# Control of the mean nearest-neighbour distance of HfNi2Si2 (I4/mmm) by the strain along [001] under uniaxial stress

Calculations with RPBE in SIESTA are used to find the strain along [001] under uniaxial stress that brings the mean nearest-neighbour distance of HfNi2Si2 (I4/mmm) to 2.4069 Å, within 0.0006 Å. Calculations are available only at the following settings: -2, -1, 0, +1 and +2 %.

The first run, at −2 %, gives 2.4042 Å. The result is too low, and because stretching a crystal usually moves its atoms apart, the next setting is 0 %. It yields 2.4091 Å. The last two runs, joined by a straight line, meet the target at about −0.9 %. The run at −1 %, the nearest available, gives 2.4066 Å. With this value inside the tolerance, the search is complete after three runs.